Which biaxial strain in the (0001) plane gives W2TeSe2S (P3m1) a band gap of 1.30 eV, within 0.03 eV? Runs with HSEsol in VASP 6.6.1 settle it. The structures used here are HSE06+D3 relaxations. Calculations can be done at -0.8, 0, +0.8 and +1.6 % and at no other setting.

A run at 0 % yields 1.10 eV. That is too low, and one run does not show which way to go. A second run at −0.8 % gives 1.29 eV. This is within the tolerance of the target, so the search ends.